Target: a band gap of 1.8 eV, within 0.1 eV. Candidates: 12 crystals that contain scandium. Each is calculated in turn with rVV10 in Quantum ESPRESSO.

Volume per atom for each candidate, from earlier calculations:

| candidate | volume per atom (Å³) |
|---|---|
| ScSn2SbSe5 (P3m1) | 27.279 |
| ScInN2 (R-3m) | 12.439 |
| ScInGe2Te5 (P3m1) | 30.300 |
| ScRu (CsCl type) | 16.749 |
| Sc2TiPbO6 (R32) | 13.064 |
| ScGeSnSbTe5 (P3m1) | 31.732 |
| Sc2Ge2Se2S3 (P3m1) | 22.496 |
| ScAl2InN4 (P-42m) | 12.951 |
| ScGaGe2Te5 (P3m1) | 29.499 |
| ScInGe2S5 (P3m1) | 22.433 |
| ScSn2SbTe5 (P3m1) | 32.939 |
| ScAlN2 (R-3m) | 10.177 |

For crystals that contain scandium, earlier results indicate that the band gap is mostly smaller where the volume per atom is larger. The search uses this to decide which candidate to try.

First candidate: ScInGe2S5, with 0.0 eV.

This is too low. The next candidate is ScInN2, whose volume per atom is smaller, at 12.439 Å³. It gives 1.8 eV.

With 1.8 eV, ScInN2 is close enough to 1.8 eV. The search ends after two runs.